## Search over strain along [001] under uniaxial stress for the target density of W2Mo2SeS7 (Cm)

This search looks for the strain along [001] under uniaxial stress at which the density of W2Mo2SeS7 (Cm) comes to 6.723 g/cm³, within 0.004 g/cm³, using PBE+D3(BJ) in GPAW. The available runs cover -1, -0.5, 0, +0.5 and +1 % and no other settings.

The first run, at 0 %, gives 6.768 g/cm³.

The current result is too high, and stretching a crystal usually lowers its density. The next run therefore uses +1 % and yields 6.724 g/cm³.

The target of 6.723 g/cm³ is met within the tolerance, so no further run is needed.